The target is an effective hole mass of 0.129 mₑ, within 0.030 mₑ. The candidates are 12 crystals of three elements. They are calculated one after the other with PBEsol in SIESTA 5.4.2. For each candidate, the minimum direct gap is known from earlier calculations. The table shows these values.

<table>
<tr><th>candidate</th><th>structure</th><th>minimum direct gap (eV)</th></tr>
<tr><td>Al3As2P</td><td>P3m1</td><td>2.187</td></tr>
<tr><td>CaMg2Bi2</td><td>P-3m1</td><td>0.490</td></tr>
<tr><td>GaIn5P6</td><td>P3m1</td><td>0.421</td></tr>
<tr><td>LaScO3</td><td>Pnma</td><td>3.927</td></tr>
<tr><td>Sc4InN5</td><td>R-3m</td><td>1.341</td></tr>
<tr><td>Zn3Te2Se</td><td>Imm2</td><td>1.231</td></tr>
<tr><td>Al3InP4</td><td>I-42m</td><td>1.586</td></tr>
<tr><td>BaSrO4</td><td>Pmn2_1</td><td>2.931</td></tr>
<tr><td>Zn3CdO4</td><td>Cm</td><td>0.398</td></tr>
<tr><td>Al3AsP2</td><td>P3m1</td><td>2.347</td></tr>
<tr><td>MgZn5Te6</td><td>P3m1</td><td>1.326</td></tr>
<tr><td>Li4CdP2</td><td>R-3m</td><td>1.375</td></tr>
</table>

Earlier results for crystals of three elements show that a larger minimum direct gap mostly goes with a larger effective hole mass. This guides the choice among these candidates. The first candidate is Zn3Te2Se. Its effective hole mass comes out at 0.203 mₑ. The result is above the target, so we pick a crystal with a smaller minimum direct gap. This is GaIn5P6, with 0.421 eV. It yields 0.142 mₑ. Its result lies within the tolerance of the target value, 0.129 mₑ. This crystal is the one sought.